Here is how I searched 9 crystals that contain silicon for a mean nearest-neighbour distance of 2.628 Å, to within 0.020 Å. Each candidate was calculated separately with PET-OMAD-S in UPET. These are the candidates, each with its known mean atomic mass:

| candidate | mean atomic mass (u) |
|---|---|
| Si2GeSn (Pmm2) | 61.9 |
| SiPbAs2 (I-42d) | 96.3 |
| Nb2SiN (P4/mmm) | 57.0 |
| Si2Ge3Sn6Pb (C2) | 99.5 |
| ZrSi3Ge2C2 (Cmm2) | 43.1 |
| ZnSiN2 (R3m) | 30.4 |
| HfTi3Si4 (Pm) | 54.3 |
| Ta2VSi3C6 (P3m1) | 47.4 |
| Si6GeSn2PbC6 (Pm) | 47.4 |

From what we already know about crystals that contain silicon, a larger mean nearest-neighbour distance usually comes with a higher mean atomic mass. That guided the next pick.

The first candidate was ZnSiN2. Its mean nearest-neighbour distance is 1.781 Å.

That was too low. I tried SiPbAs2 next, with a mean atomic mass of 96.3 u, which is higher, and found 2.517 Å.

Too low. Next I took Si2Ge3Sn6Pb, whose mean atomic mass is higher (99.5 u), and got 2.634 Å.

So this is the crystal I was looking for, and I stopped after three runs.